Among 12 crystals that contain bismuth, one with a mean nearest-neighbour distance of 2.0665 Å (tolerance 0.0400 Å) is sought. Candidates are calculated one by one using PBE in CP2K. The mean atomic mass is already known for all candidates and is listed as follows.

```
candidate  structure  mean atomic mass (u)
Hg2BiCl          R3m                   161
Sr4Bi3         I-43d                   140
Pd2SnBi        P-6m2                   135
Hf3Bi2S3       P-62m                   131
TaBiO4        I4_1/a                    76
BiVO4           C2/c                    54
NbBiN2Cl2       Cmmm                    67
ScTiBi2O6         R3                    61
GaBiO3           R3c                    65
Bi2CS             Cm                   116
BaCdBiF       P4/nmm                   119
RuBiO3           R3c                    72
```

For crystals that contain bismuth, earlier results link a higher mean atomic mass to a mostly larger mean nearest-neighbour distance. The next candidate is chosen on that basis.

First candidate: NbBiN2Cl2. Calculated mean nearest-neighbour distance: 2.2650 Å. Too high. Moving to a lower mean atomic mass, BiVO4 (54 u) is calculated and yields 1.9098 Å. A straight line through the last two results puts the target at a mean atomic mass of about 60 u. Of the remaining candidates, ScTiBi2O6 (61 u) is nearest. It gives 2.0818 Å. The search ends here with this crystal. Total: three runs.